The band gap of crystals of space group I2_12_12_1: a screening

We search 8 crystals of space group I2_12_12_1 for one whose band gap equals 1.354 eV within 0.040 eV. Each candidate in turn gets a calculation with PBEsol in the unnamed code.

We know the volume per atom of each candidate from earlier calculations, and the table shows these values.

```json
[
  {"candidate": "Zn2CdSe3", "volume per atom (Å³)": 21.6},
  {"candidate": "ZnSiAsP", "volume per atom (Å³)": 19.9},
  {"candidate": "ZnSiSbAs", "volume per atom (Å³)": 24.1},
  {"candidate": "InAgPBr", "volume per atom (Å³)": 27.6},
  {"candidate": "MgSiSbAs", "volume per atom (Å³)": 26.4},
  {"candidate": "MgSiAsP", "volume per atom (Å³)": 21.9},
  {"candidate": "AlCuSeS", "volume per atom (Å³)": 19.6},
  {"candidate": "SiGe2SnC4", "volume per atom (Å³)": 12.4}
]
```

Earlier results for crystals of space group I2_12_12_1 show that those with a larger volume per atom mostly have a smaller band gap, and this guides the choice of the next candidate.

For MgSiSbAs, the first candidate, the calculated band gap is 0.556 eV. Since the value is too low, we choose AlCuSeS, with a smaller volume per atom of 19.6 Å³. The calculation gives 1.295 eV. The value falls short, so the search moves to a smaller volume per atom. SiGe2SnC4, at 12.4 Å³, returns 1.371 eV. With this result, the search has found the crystal it needs.